The task for InSe (rock salt) is to find the share of In replaced by Al that brings its density to 5.87 g/cm³, within 0.10 g/cm³, using r2SCAN+SOC calculations in the unnamed code. Only 0, 25, 50, 75 and 100 % are available as settings for the runs.

Starting point 75 % yields 4.91 g/cm³. Below target so far. To find out which way to go, the next run is at 50 % and gives 5.42 g/cm³. A straight line through the last two runs reaches the target near 28 %. The nearest available setting is 25 %, which gives 5.91 g/cm³. This meets the tolerance. Search finished.